Finding the strain along [1-100] under uniaxial stress that gives GeTe (R3m) a chosen mean nearest-neighbour distance

Using PBE in SIESTA 5.4.2, I searched for the strain along [1-100] under uniaxial stress at which GeTe (R3m) has a mean nearest-neighbour distance of 2.830 Å, within 0.002 Å. The answer has to come from runs at -3, -2, -1 and 0 %, as I cannot run at any other setting.

At -2 %, the first run gives 2.843 Å. So far the value is too high. Since stretching a crystal usually moves its atoms apart, I moved to -3 %, which gives 2.831 Å. That result lies close enough to the target of 2.830 Å, and the search stops after two runs.